The pressure is adjusted until the lattice parameter c of NiAgAsCl (R3m) lies within 0.010 Å of 22.615 Å. Each run uses PET-OMAD-S as implemented in UPET 0.3.1. The calculations are available only at the following settings: 0, 5, 10 and 20 GPa.

At 0 GPa, the result is 22.721 Å. The last result was too high. The correction follows from the fact that pressure usually shortens the lattice parameters. The next run was made at 10 GPa. This gave 22.544 Å. Drawing a straight line through the last two points places the target near 6.0 GPa. At 5 GPa, the nearest setting, the result is 22.621 Å. The result meets the target of 22.615 Å within the tolerance. No further run is needed, and the search ends after three runs.